I used PBEsol in VASP to find which of 8 crystals that contain zinc reaches a transverse speed of sound of 2.3 km/s. The tolerance was 0.1 km/s, and each run covered one candidate. Earlier calculations give the volume per atom of each candidate. Here they are:

```
candidate,structure,volume per atom (Å³)
Mg3ZnSe4,Cm,25.20
Zn2SeS,P-4m2,20.78
ZnBeS2,P3m1,16.69
Mg3ZnO4,P4/mmm,9.45
ZnCd3Te2SeS,Pm,28.61
ZnSnBi2O6,R3,13.38
NbZn3,Cu3Au type,14.58
NaZnF3,cubic perovskite,12.77
```

Earlier results tell us something about crystals that contain zinc. When the volume per atom is larger, the transverse speed of sound is mostly lower. I relied on that.

NbZn3 came first. Its transverse speed of sound is 3.1 km/s. Too high, so I picked Zn2SeS, whose volume per atom is larger at 20.78 Å³. Its result is 2.6 km/s. Joining the last two results with a straight line, the target falls at a volume per atom of about 24.50 Å³. Of the remaining crystals, Mg3ZnSe4 is closest, at 25.20 Å³. It gives 2.1 km/s. I stopped the search after three runs without a match. We were aiming for 2.3 km/s. The results and the search rule put the wanted volume per atom between 20.78 Å³ and 25.20 Å³. No candidate left untried has a volume per atom in that window. The closest was Mg3ZnSe4, with 2.1 km/s.